**Finding the biaxial strain in its plane that gives GeSnSe2 (single layer) a chosen minimum direct gap**

The minimum direct gap of GeSnSe2 (single layer) is to be brought to 1.07 eV, within 0.01 eV, by a suitable choice of biaxial strain in its plane. The calculations use LDA in CP2K. The choice is limited to 0, +1.2, +2.4 and +3.6 %, since these are the only settings at which runs can be made.

The first run, at 0 %, gives 0.97 eV. The search began at the edge of the available settings, where the result came out too low. This leaves one direction open, and the run with +1.2 % gives 1.03 eV. Following a straight line through the last two runs, the target lies near +2.0 %. The next run uses +2.4 %, the nearest setting, and gives 1.07 eV. The target, 1.07 eV, is reached within the tolerance, so the search ends.

For reference, all of these runs are collected in the following table in the order they were carried out.

```
strain (%)  minimum direct gap (eV)
0                              0.97
1.2                            1.03
2.4                            1.07
```